Among 14 crystals that contain hafnium, which one has a mean nearest-neighbour distance close to 1.9194 Å? We accept anything within 0.0200 Å. Each run is an AM05 calculation in VASP 6.6.1. Each candidate comes with a known mean atomic mass. The table shows these values.

| candidate | structure | mean atomic mass (u) |
|---|---|---|
| HfTa2N3 | P-3m1 | 97 |
| Sr2ZrHfO6 | P4/mmm | 54 |
| HfTi3O8 | P-4m2 | 38 |
| HfTi2TaSi4 | Pmmm | 71 |
| HfTi2C3 | P-3m1 | 52 |
| Hf2AlC | R-3m | 99 |
| Zr3HfC4 | Pm-3m | 63 |
| Hf2NiPtSi4 | Pm | 90 |
| Hf3VWC5 | R3m | 83 |
| HfSnO4 | Pmma | 60 |
| Ba2HfNbO6 | P4/mmm | 64 |
| HfPbSO2 | P4/mmm | 90 |
| Hf3Co3Si2Ge | P-6 | 93 |
| Hf4CN3 | Cmmm | 96 |

Here is a rule of thumb for crystals that contain hafnium. When the mean atomic mass is higher, the mean nearest-neighbour distance is mostly larger, too. Earlier results support this, and we use it to choose.

We start with Zr3HfC4. The result is 2.3242 Å. The result is too high, so the next mean atomic mass should be lower. HfTi3O8 has 38 u. It gives 1.9309 Å. That result falls inside the tolerance. The search ends here with this crystal, after two runs.